### Selecting from crystals that contain magnesium by formation energy

This search identifies, among 12 crystals that contain magnesium, a crystal whose formation energy equals -2.242 eV/atom within 0.090 eV/atom, calculating one candidate at a time (PBEsol, GPAW).

Already known for all candidates is the mean atomic mass, shown below.

| candidate | mean atomic mass (u) |
|---|---|
| MgSiSb2 (P4/mmm) | 74 |
| Mg2Pb3As3 (P4mm) | 112 |
| BaMgBiCl (P4/nmm) | 102 |
| MgAgF3 (cubic perovskite) | 38 |
| MgCdCu4Si2Se8 (Pm) | 67 |
| Mg4Pb4SeS7 (Cm) | 77 |
| Mg2Sn3SeS4 (Imm2) | 61 |
| Mg3Zn3Cd2O8 (Cm) | 39 |
| MgCo2O3 (Cmc2_1) | 32 |
| MgSnO3 (cubic perovskite) | 38 |
| BaMgAsCl (P4/nmm) | 68 |
| Mg6WSeO12 (R-3) | 30 |

For crystals that contain magnesium, earlier results link a higher mean atomic mass mostly to a higher formation energy. This guides the selection.

The calculation begins with Mg2Pb3As3 and yields -0.016 eV/atom. This is too high, so a crystal with a lower mean atomic mass follows: MgSnO3 (38 u), giving -1.561 eV/atom. The result exceeds the target. Next is Mg6WSeO12, with a lower mean atomic mass of 30 u, which yields -2.284 eV/atom. This crystal is the one sought, and the search ends.